We searched for the pressure at which the lattice parameter c of Si3GeC4 (Pmm2) equals 11.9469 Å to within 0.0100 Å. All runs used LDA as implemented in VASP. Runs can be performed at 0, 1, 2 and 4 GPa, and at no other setting.

The first run, at 4 GPa, gave 11.9098 Å. So far the result is too low. It is known that pressure usually shortens the lattice parameters. The search therefore moves to 1 GPa. There the value is 12.0043 Å. Drawing a straight line through the last two results gives about 2.8 GPa for the target. The closest setting available, 2 GPa, gave 11.9704 Å. No available setting meets the tolerance. The results for 2 GPa and 4 GPa, two adjacent settings, lie on either side of 11.9469 Å. The better of these is 2 GPa, giving 11.9704 Å. Interpolating linearly between them, the target would be reached at about 2.8 GPa.